At which pressure does the density of Al9Ru2 (P2_1/c) come to 4.305 g/cm³, within 0.010 g/cm³? Calculations with PBE in the unnamed code are used to answer this. Calculations are available only at the following settings: 0, 1.5, 3 and 6 GPa.

A first calculation at 0 GPa gives 4.071 g/cm³. It is known that pressure raises the density. As the value was too low, the search moved to 1.5 GPa, and the result was 4.133 g/cm³. Linear estimation from the last two runs places the target near 5.7 GPa. The closest available setting, 6 GPa, gives 4.300 g/cm³. This lies within the tolerance of the target value, and the search ends here.